Here I determine, with PBE calculations in CP2K, the biaxial strain in the (010) plane at which MgTa2SnO8 (Amm2) has a minimum direct gap of 2.469 eV within 0.009 eV. I can give results for -1, -0.5, 0, +0.5 and +1 % only, since these are the settings at which runs are possible.

At 0 %, the first result is 2.441 eV. This is below the target, and one run does not show which way to move. A second run at -0.5 % gives 2.389 eV. A straight line through the last two runs reaches the target at about +0.27 %. The nearest available setting is +0.5 %, which gives 2.488 eV. I could not find a setting within the tolerance. 0 % and +0.5 % are adjacent settings whose results bracket 2.469 eV, yet both miss it. +0.5 % comes closest, at 2.488 eV. Interpolating linearly between them puts the target at about +0.30 %.